This record covers a search among 10 crystals of three elements for a minimum optical phonon frequency of 89.16 cm⁻¹ within 7.00 cm⁻¹. The minimum optical phonon frequency of each candidate was calculated individually, using PET-OMat-S in UPET 0.3.1.

The bulk modulus of each candidate was already known from earlier calculations and is listed below.

| candidate | bulk modulus (GPa) |
|---|---|
| GeSnC14 (P-42m) | 285.43 |
| In4NiPd (P4/mmm) | 73.11 |
| LiYTe2 (R3m) | 18.97 |
| Zr2AgC (P6_3/mmc) | 109.85 |
| GdFePt (Imma) | 127.22 |
| SrGa2As2 (P2_1/c) | 39.78 |
| Ni2SbBr (P-4m2) | 53.62 |
| AlWC2 (P-6m2) | 223.27 |
| MgNi4S6 (R-3) | 104.74 |
| Zr5SiN8 (F-43m) | 206.41 |

The choice was guided by earlier results for crystals of three elements, among which a higher bulk modulus mostly went with a higher minimum optical phonon frequency.

The first candidate was AlWC2, with a minimum optical phonon frequency of 204.62 cm⁻¹.

To bring the value down, a lower bulk modulus was needed. Ni2SbBr, at 53.62 GPa, was calculated and returned 72.55 cm⁻¹.

By linear estimate, the target corresponded to a bulk modulus of about 74.96 GPa. In4NiPd was the closest remaining match at 73.11 GPa and gave 77.30 cm⁻¹.

A straight-line estimate through the two latest results pointed to a bulk modulus near 121.77 GPa. Among the candidates left, GdFePt (127.22 GPa) was closest. Its result was 85.81 cm⁻¹.

This crystal fulfilled the target, 89.16 cm⁻¹, and the search ended after four runs.